This search looks for the pressure at which the lattice parameter c of ZrTi2TaSi4 (Pmm2) comes to 4.3711 Å, to within 0.0100 Å. PBEsol calculations, run in VASP. We can compute at 0, 3, 6, 9 and 12 GPa, and at no setting in between.

The starting run, at 0 GPa, yields 4.5445 Å. Current result: too high. Because pressure usually shortens the lattice parameters, 6 GPa is the setting to try next. The run gives 4.3700 Å. The target is met within tolerance after two runs. No further runs. For exactly 4.3711 Å, interpolation gives about 5.96 GPa.